# CdTe (zinc blende): choosing the biaxial strain in the (001) plane to reach a given phonon-limited hole mobility at 300 K normal to the strained plane

At what biaxial strain in the (001) plane does the phonon-limited hole mobility at 300 K normal to the strained plane of CdTe (zinc blende) come to 155.06 cm²/(V s), within 3.00 cm²/(V s)? Calculations with PBEsol in Quantum ESPRESSO 7.5 provide the answer. Mobilities combine HSE06 bands (VASP) with GGA electron–phonon couplings (Quantum ESPRESSO). Only a fixed set of settings could be run, namely 0, +0.5, +1 and +1.5 %.

At 0 %, the first calculation yielded 101.08 cm²/(V s). Since the first result, taken at the outermost setting, was too low, only one direction was left to explore. The next run used +1 % and returned 129.02 cm²/(V s). A linear estimate from the last two results puts the target near +1.93 %. I used the closest available setting, +1.5 %, which gave 156.85 cm²/(V s). Since this value lies within the tolerance, no further runs were needed, and the search took three runs in total.